### The formation energy of crystals that contain titanium: a screening for a target value

The search covers 14 crystals that contain titanium. The target is a formation energy of −3.17 eV/atom with a tolerance of 0.10 eV/atom, and each candidate is calculated singly with PBE in Quantum ESPRESSO.

The table below lists the volume per atom for each candidate. These values come from earlier calculations.

```
candidate	volume per atom (Å³)
SrCaTi2O6 (P4/mmm)	12.0
BaTi2PbO6 (P4mm)	14.1
Ba2SrTi3O9 (Pmm2)	13.1
Ti7TaSiC3 (Cm)	14.9
TiAl (Pmmm)	16.8
Ti2Co (antifluorite)	16.2
Ba3Ti2TaO9 (P4/mmm)	13.5
TiCoCu2 (P4mm)	12.6
TiNbSi2 (Cmmm)	15.4
TiPtGe (half-Heusler)	17.9
Ti4ZnCd (Cmmm)	17.4
TiPdSi2 (Pmc2_1)	14.9
TiNbAl4CuRu (Pmm2)	15.2
Mg2HfTiO6 (P4mm)	13.6
```

Earlier results for crystals that contain titanium show that a larger volume per atom mostly goes with a higher formation energy. This trend guides the choice of candidates.

The search starts with TiNbSi2, which gives −0.43 eV/atom. The target lies below this value. The next crystal should have a smaller volume per atom, and SrCaTi2O6, at 12.0 Å³, is chosen. Its result is −3.12 eV/atom. It meets the target of −3.17 eV/atom within the tolerance. The search ends after two runs.